Calculations with PBEsol in Quantum ESPRESSO search 8 crystals of space group P4/mmm that contain bromine for a Young's modulus of 25.78 GPa, within 0.70 GPa. One candidate is calculated at a time.

The volume per atom of every candidate is known from earlier calculations. It is listed in the following table.

| candidate | volume per atom (Å³) |
|---|---|
| RbAgBr2 | 30.735 |
| RbPbI2Br | 45.875 |
| Rb2IBr | 44.517 |
| NaLiBr2 | 23.246 |
| MgZr2BrN3 | 14.118 |
| Na2IBr | 29.754 |
| KLiBr2 | 28.773 |
| K2IBr | 38.891 |

Earlier results for crystals of space group P4/mmm that contain bromine show that those with a larger volume per atom mostly have a lower Young's modulus. This trend guided the choice of candidates.

The search starts with RbAgBr2. The result is 23.64 GPa.

The result is below the target. So the next candidate has a smaller volume per atom: Na2IBr, at 29.754 Å³. It gives 25.84 GPa.

This crystal is therefore the one sought.